### Which of the crystals that contain gallium has the wanted Young's modulus?

The question here is which of 11 crystals that contain gallium reaches a Young's modulus of 57.65 GPa, give or take 9.00 GPa. We calculated the Young's modulus one candidate at a time, using PET-OMat-S+D3(BJ) in UPET. We start from the volumes per atom of the candidates, which were calculated before:

\begin{tabular}{lr}
\hline
candidate & volume per atom (Å³) \\
\hline
AlGa9In2N12 (P31m) & 12.1 \\
Sc2GaIn2N5 (Cm) & 11.5 \\
Ga4SeS3 (P-3m1) & 22.2 \\
GaInSe2 (P6\_3mc) & 27.0 \\
AlGa2In3Se4S2 (Cm) & 25.9 \\
GaSb3Te4Se2 (Pm) & 28.1 \\
Ga4Se3S (P3m1) & 23.8 \\
Ga2B3PN4 (Imm2) & 9.0 \\
GaIn5Te2Se4 (Cm) & 30.3 \\
AlGa4In2As7 (Imm2) & 24.4 \\
Ga2In2SbP3 (Cmm2) & 24.9 \\
\hline
\end{tabular}

To pick candidates, we used a trend from earlier results for crystals that contain gallium. There, a larger volume per atom mostly comes with a lower Young's modulus.

The first candidate is Sc2GaIn2N5, and its Young's modulus comes out as 265.12 GPa. This is higher than we want, so we went to Ga4Se3S, whose volume per atom of 23.8 Å³ is larger. We get 47.28 GPa. A linear estimate based on the last two results gives a volume per atom of about 23.2 Å³. Of the remaining crystals, Ga4SeS3 is closest at 22.2 Å³, and its result is 56.92 GPa. So this is the crystal we were looking for.